I tried to identify which of 10 crystals that contain lanthanum has a band gap matching 2.36 eV within 0.10 eV. For this I ran PBEsol calculations in VASP, one candidate at a time. The candidates and their known mean atomic mass are given in the following table.

```
candidate      structure  mean atomic mass (u)
La4Sc3InO12          P-1                 49.87
Cs2KLa3S6           C2/m                 76.17
LaRu2        cubic Laves                113.68
LaGaO3              R-3c                 51.33
La2AlGaO6         P4/mmm                 47.05
La3Mn3Al2C2        P-4m2                 65.95
CaLa              P4/mmm                 89.49
LaI3              P6_3/m                129.90
LaLuTaNbO8            P2                 59.64
LaTiAgO4            I4mm                 51.23
```

Since earlier results for crystals that contain lanthanum show that a higher mean atomic mass mostly means a smaller band gap, I used the mean atomic mass to decide where to look next.

1. I started with CaLa, which gave 0.00 eV.
2. Because the result was too low, I looked for a lower mean atomic mass and chose La2AlGaO6 at 47.05 u. I got 3.36 eV.
3. From a linear estimate based on the last two results, the target should lie near a mean atomic mass of 59.68 u. The closest remaining candidate was LaLuTaNbO8, at 59.64 u, which gave 3.50 eV.
4. The result for LaLuTaNbO8 moved away from the target, against the rule of thumb, so the mean atomic mass is clearly not all that matters. I continued the search anyway. To bring the result down, I went to Cs2KLa3S6, which has a higher mean atomic mass (76.17 u). Its result was 2.43 eV.

That meets the target of 2.36 eV within the tolerance, so this is the crystal I wanted, found after four runs.